Here we search for the pressure that brings the isotopically pure lattice thermal conductivity at 300 K of SiC (zinc blende) to 791.30 W/(m K) within 10.00 W/(m K), using PET-OMat-S+D3(BJ) in UPET 0.3.1. The available settings are 0, 5, 10 and 15 GPa, and no others can be used for a run.

Our first calculation is at 0 GPa. It gives 566.89 W/(m K).

The first run used a setting at one end of the range, and its value came out too low. That leaves only settings on one side, so the next run uses 10 GPa, which gives 723.23 W/(m K).

The linear estimate from the two latest results is about 14.4 GPa. The closest setting to that is 15 GPa, which gives 793.20 W/(m K).

This is close enough to 791.30 W/(m K), so the search is complete after three runs.